A worked example: setting the mean nearest-neighbour distance of AlGaIn2P4 (Cm) through the biaxial strain in the (001) plane

This section shows how the biaxial strain in the (001) plane needed for a mean nearest-neighbour distance of 2.4229 Å in AlGaIn2P4 (Cm) can be found by calculation. We accept a deviation of 0.0005 Å and use CHGNet 0.3.0 in the chgnet package. In the present case, a calculation can be run at -3, -2, -1 and 0 % only.

Our starting point is 0 %, which gives 2.4253 Å. Our result is too high, and we use what is known to decide the next step. As stretching a crystal usually moves its atoms apart, the appropriate setting is −2 %. With it we obtain 2.4191 Å. A linear estimate from the last two runs places the target near −0.8 %. The closest setting we can use is −1 %, and there the result is 2.4229 Å. The value agrees with the target of 2.4229 Å within the tolerance, which concludes the search after three runs.